The pressure at which the mean nearest-neighbour distance of HgCdTe2 (P3m1) attains 2.7666 Å, within 0.0030 Å, was located by means of LDA calculations in VASP 6.6.1. Runs are available at 0, 1, 2 and 4 GPa and at no other settings.

An initial calculation at 0 GPa returned 2.7870 Å. The value obtained so far was too high. Since pressure usually brings the atoms closer together, the next run used 1 GPa, which gave 2.7678 Å. The result is within the tolerance, and no further runs were needed. In total the search took two runs.